Films with (11-20) faces: a search by surface energy

Among 15 films with (11-20) faces, which one has a surface energy of 0.756 J/m², within 0.050 J/m²? I find out with PET-MAD-S 1.6 calculations in UPET 0.3.1, one crystal at a time. The table below lists the mean nearest-neighbour distance of each candidate, taken from earlier calculations.

| candidate | crystal structure | film | mean nearest-neighbour distance (Å) |
|---|---|---|---|
| ZnSiN2(11-20) | P3m1 | 13.8 Å | 1.761 |
| Al4SbAsP2(11-20) | R3m | 4.1 Å | 2.365 |
| In2PN(11-20) | P3m1 | 3.9 Å | 2.150 |
| Si2GeC(11-20) | R3m | 6.8 Å | 2.044 |
| CoAgO2(11-20) | R-3m | 4.3 Å | 1.898 |
| Ga2InSb2As(11-20) | P3m1 | 8.6 Å | 2.588 |
| Sb(11-20) | R-3m | 4.4 Å | 2.876 |
| CdHgTeS(11-20) | P3m1 | 4.4 Å | 2.537 |
| Al2CS(11-20) | R-3m | 6.4 Å | 2.074 |
| AlAs(11-20) | wurtzite | 10.1 Å | 2.430 |
| MgZn3O4(11-20) | P3m1 | 6.6 Å | 1.899 |
| ScP(11-20) | P6_3/mmc | 5.5 Å | 2.548 |
| AlInTeC(11-20) | R3m | 5.8 Å | 2.152 |
| Zn2AsI(11-20) | P3m1 | 4.2 Å | 2.419 |
| CoPtSeO(11-20) | R3m | 4.6 Å | 1.999 |

In earlier results for films with (11-20) faces, the mean nearest-neighbour distance and the surface energy mostly move in opposite directions: a larger mean nearest-neighbour distance usually means a lower surface energy. I let this guide the search.

My first calculation is for CoPtSeO(11-20), which gives 0.941 J/m².

This is too high, so I take a crystal with a larger mean nearest-neighbour distance next: Al2CS(11-20), whose mean nearest-neighbour distance is 2.074 Å. It gives 1.609 J/m².

The result for Al2CS(11-20) moved away from the target, against the rule of thumb, so mean nearest-neighbour distance is not all that counts. I continue the search. Since the value is too high, I move to Ga2InSb2As(11-20), whose mean nearest-neighbour distance is larger at 2.588 Å. The result is 0.453 J/m².

The last two results, joined by a straight line, point to a mean nearest-neighbour distance of about 2.453 Å. I pick AlAs(11-20), the nearest remaining candidate with 2.430 Å, which gives 0.767 J/m².

That fits 0.756 J/m² within the tolerance, and the search ends after four runs.